Which of the crystals of four elements had the wanted effective electron mass

We looked among 13 crystals of four elements for one whose effective electron mass came to 0.616 mₑ, within 0.050 mₑ, calculating one candidate after another with PBE in FLEUR. Earlier calculations had already given the minimum direct gap of each candidate, as listed below.

| candidate | minimum direct gap (eV) |
|---|---|
| YScIn2N4 (Pmm2) | 1.4 |
| Sc8AlInN10 (R-3m) | 1.2 |
| BaSrHf2O6 (Fm-3m) | 3.7 |
| CdPbTeSe (Pmm2) | 1.3 |
| Cs2GaAgCl6 (P-3m1) | 2.4 |
| LaLuAl2O6 (R32) | 4.9 |
| SrTi2SnO6 (Fm-3m) | 1.6 |
| Ba2HfPbO6 (Fm-3m) | 2.0 |
| Ba2CaMoO6 (Fm-3m) | 2.2 |
| La2YScO6 (P3m1) | 3.6 |
| Li3SbAs2O6 (C2/m) | 0.7 |
| Cd4Te2SeS (Pm) | 0.3 |
| Mg2HfTiO6 (Fm-3m) | 1.2 |

Among crystals of four elements, a larger minimum direct gap had mostly gone together with a larger effective electron mass in earlier results. The search made use of this. First came YScIn2N4, and its effective electron mass turned out to be 0.201 mₑ. The result fell short, so a crystal with a larger minimum direct gap came next. Cs2GaAgCl6, at 2.4 eV, gave 0.734 mₑ. Fitting a straight line to the two latest results gave a minimum direct gap of about 2.2 eV. The nearest remaining candidate, Ba2CaMoO6 with 2.2 eV, yielded 0.888 mₑ. With Ba2CaMoO6, the result drifted away from the target, showing that the minimum direct gap was not the whole story. The search carried on. Since the value was above the target, SrTi2SnO6 was tried next, with a smaller minimum direct gap of 1.6 eV. The result was 0.623 mₑ. That was close enough to 0.616 mₑ, so this crystal was the one the search had been looking for. It took four runs.